For ZnSnO3 (R-3), the question is which biaxial strain in the (0001) plane gives a maximum zone-centre phonon frequency without LO shift of 736.22 cm⁻¹ within 1.00 cm⁻¹. Each run is a rigid-ion Morse calculation in LAMMPS. Calculations are available only at 0, +1, +2 and +3 %.

At 0 %, the starting point, the result is 755.57 cm⁻¹. Because the first run, at the end of the range, gave too high a value, all remaining candidates lie on one side. The next is +2 %, with a result of 735.60 cm⁻¹.

This meets the target: at +2 % the result is 735.60 cm⁻¹, after two runs. Interpolating between runs gives about +1.94 % for exactly 736.22 cm⁻¹.